Picking one of the crystals with the fcc structure by its Young's modulus

This search covers 10 crystals with the fcc structure. The target is a Young's modulus of 154.2 GPa, within 10.0 GPa. We run SevenNet-l3i5 in SevenNet 0.13.0 for one candidate at a time. Here is the mean nearest-neighbour distance for each candidate, taken from earlier calculations.

```
candidate  mean nearest-neighbour distance (Å)
Rh                                        2.72
Ir                                        2.74
Au                                        2.95
Ag                                        2.95
Ca                                        3.91
Ni                                        2.48
Cu                                        2.55
Tc                                        2.75
Sr                                        4.26
Ti                                        2.90
```

Among crystals with the fcc structure, the Young's modulus is mostly lower where the mean nearest-neighbour distance is larger. This is known from earlier results. We choose candidates with it in mind.

First we calculate Ir. Its Young's modulus is 329.9 GPa.

Too high. We move to a larger mean nearest-neighbour distance and choose Ca, whose mean nearest-neighbour distance is 3.91 Å. The result is 18.6 GPa.

The result is too low. Next comes a crystal with a smaller mean nearest-neighbour distance. We take Au (2.95 Å) and get 28.9 GPa.

The result is too low, so we go to a smaller mean nearest-neighbour distance. The next candidate is Tc (mean nearest-neighbour distance 2.75 Å). We get 152.1 GPa.

This value is close enough to 154.2 GPa. We have found our crystal.